At which strain along [001] under uniaxial stress does Nb3VO8 (Cmmm) reach a volume per atom of 12.191 Å³, within 0.008 Å³? I worked this out with PET-OMat-S calculations in UPET. Keep in mind that the calculations can only be done at -1.2, 0, +1.2 and +2.4 %.

Starting at -1.2 %, the calculation gave 12.034 Å³.

With the current value too low, and given that stretching a crystal usually gives it more volume, the sensible next step was +1.2 %. It produced 12.140 Å³.

A linear estimate from the last two runs gives about +2.4 %. Running at +2.4 %, the nearest setting available, gave 12.194 Å³.

Since that falls inside the tolerance, no further runs were needed. In total it took three runs.

All of the runs above are collected here in the order I ran them.

| strain (%) | volume per atom (Å³) |
|---|---|
| -1.2 | 12.034 |
| 1.2 | 12.140 |
| 2.4 | 12.194 |